The aim is to find the biaxial strain in the (0001) plane that gives LuYO3 (P3m1) a band gap of 4.25 eV, within 0.01 eV. This is worked out with a series of calculations using PBEsol in VASP. The choice is limited to the settings that can actually be calculated, namely -1, 0, +1 and +2 %.

A first calculation at 0 % yields 4.31 eV.

The value is above the target, and it is not yet clear which way the setting should change. At +1 % the result is 4.24 eV.

This is close enough to the target of 4.25 eV, and the search stops.